**Setting the minimum direct gap of Y2Cl3 (C2/m) by adjusting the biaxial strain in the (001) plane**

This page records a search for the biaxial strain in the (001) plane at which the minimum direct gap of Y2Cl3 (C2/m) comes to 0.816 eV, with a tolerance of 0.004 eV. All runs use PBE in SIESTA. Any answer must be taken from the settings that can actually be run, which are 0, +1.2, +2.4 and +3.6 %.

We start at 0 %, which gives 0.791 eV. With the first run at the end of the available range and its result too low, the search can only move one way. Next is +1.2 %, which gives 0.815 eV. The result lies within the tolerance, which ends the search after two runs.